Finding the biaxial strain in the (001) plane that gives Mo4Se3S5 (Pm) a chosen effective hole mass

Suppose we want the effective hole mass of Mo4Se3S5 (Pm) to be 0.85 mₑ, within 0.01 mₑ. At which biaxial strain in the (001) plane does this happen? We find out through calculations with PBE+D3(BJ), run in VASP. Only -1.6, -0.8, 0, +0.8 and +1.6 % are available as settings for the runs, and any answer must be chosen from among them.

The first run is made at +0.8 % and gives a value of 0.77 mₑ. The value is below the target. Since one run does not show the direction, we try +1.6 % next and get 0.71 mₑ. A straight line through the last two runs reaches the target at about −0.27 %. The nearest setting available is 0 %, and it gives 0.79 mₑ. Since the direction was right but the distance too small, the next run is at −0.8 %, which yields 0.85 mₑ. This is close enough to 0.85 mₑ to count as a match, so no further runs are needed. In total we made four runs.

The following table sums up each run discussed so far, starting with the earliest.

```
strain (%)  hole mass (mₑ)
0.8                   0.77
1.6                   0.71
0                     0.79
−0.8                  0.85
```